The volume per atom of ScInN2 (R3m) should come to 12.9 Å³, within 0.1 Å³. I searched for the share of Sc replaced by Al that does this, using PBEsol in Quantum ESPRESSO. Keep in mind that the settings are limited to 0, 33.3, 66.7 and 100 %.

At 0 %, the result was 14.7 Å³. The value from the first run was too high, and that run already used an extreme setting. So the search can only go one way. 33.3 % comes next and gives 14.1 Å³.

A straight line through the last two runs reaches the target at about 100 %. The nearest available setting is 100 %. It gave 12.9 Å³. This lies within the tolerance of the target. The search took three runs.